The aim is to find the pressure at which the lattice parameter a of MgHgH3F (Amm2) reaches 3.13 Å, within 0.01 Å. Calculations with MACE-MPA-0 in MACE answer this. Runs could be carried out at 0, 2, 4 and 8 GPa and at no other setting.

Starting at 2 GPa, the calculation returns 3.17 Å.

The value obtained so far was too high. It is known that pressure usually shortens the lattice parameters. The next run therefore used 8 GPa, on the side this points to. It gave 3.13 Å.

The result meets the target of 3.13 Å within the tolerance. No further run is needed, and the search ends after two runs.